For Ti2AlN (P6_3/mmc), the mean nearest-neighbour distance should come to 2.246 Å, within 0.002 Å. Calculations with PBEsol in VASP 6.6.1 determine the biaxial strain in the (0001) plane needed. Calculations are available only at the following settings: -2.4, -1.2, 0, +1.2 and +2.4 %.

At 0 %, the result is 2.251 Å. The value so far is too high. Since stretching a crystal usually moves its atoms apart, the next run moves to −2.4 %, which gives 2.235 Å. The linear estimate from the last two runs is about −0.7 %. We take −1.2 %, the nearest setting available, and obtain 2.243 Å. Neither −1.2 % nor 0 % gives a result within the tolerance, although the target of 2.246 Å falls between them and no setting lies in between. Of the two, −1.2 % comes closer, with 2.243 Å. A straight line through both results meets the target at roughly −0.7 %.